This section follows a search through 12 films that contain silicon for a surface energy of 0.83 J/m², with a tolerance of 0.04 J/m², where each candidate was calculated in turn with CHGNet 0.3.0 in the chgnet package.

The following table gathers the mean nearest-neighbour distance of the candidates, taken from earlier calculations.

```
candidate       crystal structure    film  mean nearest-neighbour distance (Å)
CeCu2SiGe(100)               I4mm   4.1 Å                                2.516
BaPtSi(001)                 P2_13   6.6 Å                                2.605
SnSiO4(010)                  Cmmm  15.9 Å                                1.851
VSi2(0001)                 P6_422  10.5 Å                                2.483
FeSi(001)                   P2_13   6.6 Å                                2.283
NiPdSi(10-10)               P-62m  16.0 Å                                2.334
NiSi(010)                    Pnma   5.1 Å                                2.262
NiPtSi2(100)               Pmn2_1   7.0 Å                                2.326
Si2N2O(110)                Cmc2_1  18.8 Å                                1.673
Fe2Si(10-10)                P-3m1  13.6 Å                                2.340
Si4GeC3(010)                   Cm   4.8 Å                                1.917
Rb2SiI5Br(100)               I4mm   7.9 Å                                2.859
```

Since earlier results for films that contain silicon mostly pair a larger mean nearest-neighbour distance with a lower surface energy, candidates were chosen with this in mind.

For Si4GeC3(010), the first candidate, the calculated surface energy is 1.30 J/m².

Since the result lies above the target, the next candidate has a larger mean nearest-neighbour distance. It is FeSi(001), at 2.283 Å, and it gives 0.94 J/m².

Drawing a straight line through the last two points gives a mean nearest-neighbour distance of roughly 2.395 Å for the target, and the nearest remaining candidate, Fe2Si(10-10) (2.340 Å), yields 1.29 J/m².

Contrary to the rule of thumb, Fe2Si(10-10) takes the value further from the target, which shows that the mean nearest-neighbour distance does not decide everything, and the search continues. To bring the value down, the search moves to a larger mean nearest-neighbour distance and takes BaPtSi(001) (2.605 Å), which gives 0.48 J/m².

A linear estimate based on the last two results suggests a mean nearest-neighbour distance of about 2.490 Å. The nearest remaining candidate is VSi2(0001), at 2.483 Å, with a result of 0.83 J/m².

This crystal meets the target within the tolerance and ends the search.